Tuning the band gap of AlGa4InN6 (Cm) by biaxial strain in the (010) plane

This search looks for the biaxial strain in the (010) plane at which AlGa4InN6 (Cm) has a band gap of 1.68 eV, within 0.02 eV. Each run uses PBEsol in CP2K 2026.2. Runs are available only at -2, -1, 0, +1 and +2 %.

At 0 %, the first run gives 1.48 eV.

This is too low. One run does not show which way to go, so a second run is made at +2 %. It gives 1.16 eV.

A straight line through the last two runs reaches the target at about -1.2 %. The nearest available setting is -1 %. It gives 1.63 eV.

The direction was right, and the step was too small. At -2 %, further on, the result is 1.68 eV.

This is within the tolerance of the target, so the search stops.